Screening crystals of four elements by elastic constant C11

To find which of 16 crystals of four elements reaches an elastic constant C11 of 243.0 GPa within 10.0 GPa, calculations with PBEsol in VASP are made candidate by candidate.

Listed below is the formation energy of each candidate, taken from earlier calculations.

```
candidate           formation energy (eV/atom)
CuTeCN (R3m)                            0.3757
Ga4SbAsP2 (P-42m)                      -0.2581
Al3GaAs3P (R3m)                        -0.4312
Y2ScAlO6 (R3)                          -3.4483
Mg4SiGeO8 (F-43m)                      -2.6618
NaLiZn3Te4 (P-43m)                     -0.4837
ZnPbAsP (P3m1)                          0.0593
Na4TlBrCl4 (R-3m)                      -1.6202
Be2Cd3TeS4 (I-4m2)                     -0.6124
Mg4SiSnO8 (F-43m)                      -2.5851
Al4GaAs2P3 (R3m)                       -0.4857
YAl2GaN4 (P-42m)                       -1.1281
MnCdCoSi (P4mm)                        -0.1925
ScInCu2O4 (P-3m1)                      -1.8096
YSc2InN4 (I4/mmm)                      -1.3989
TiAlAgIr (F-43m)                       -0.5148
```

The choice is guided by earlier results for crystals of four elements: in these, a higher formation energy mostly comes with a lower elastic constant C11. First comes NaLiZn3Te4, with an elastic constant C11 of 54.8 GPa. With the result below the target, Mg4SiSnO8 is chosen for its lower formation energy of -2.5851 eV/atom. It gives 245.0 GPa. Since this is within the tolerance of the target value, this crystal is the one that was looked for, found after two runs.